# Screening crystals of space group R-3 for a target band gap

There are 9 crystals of space group R-3. We need one with a band gap of 2.3 eV within 0.1 eV. Each candidate is run separately with PBE in CP2K. Structures were not relaxed in these runs. They had been relaxed earlier with r2SCAN. For every candidate, the mean atomic mass is known in advance. It is given below.

| candidate | mean atomic mass (u) |
|---|---|
| Mg6TeSO12 | 24.87 |
| Mg6WTeO12 | 32.46 |
| W6Mo | 171.28 |
| La2TiZnO6 | 48.71 |
| CdSnO3 | 55.82 |
| ZrMnO3 | 38.83 |
| AgNbO3 | 49.75 |
| La2TiPbO6 | 62.89 |
| ZrTeH2O6 | 31.68 |

For crystals of space group R-3, earlier results show a trend: those with a higher mean atomic mass mostly have a smaller band gap. The search uses this.

Start: La2TiPbO6, with a band gap of 2.1 eV.

Too low. We choose CdSnO3, with a lower mean atomic mass of 55.82 u. It gives 1.1 eV.

CdSnO3 went the wrong way. So the mean atomic mass is not all that counts. We go on. As the value falls short of the target, the next candidate should have a lower mean atomic mass. This is Mg6TeSO12, at 24.87 u, which gives 3.0 eV.

The last two results, on a straight line, point to a mean atomic mass of about 36.27 u. ZrMnO3 (38.83 u) is nearest and gives 2.3 eV.

This is the crystal in question, and the search is done.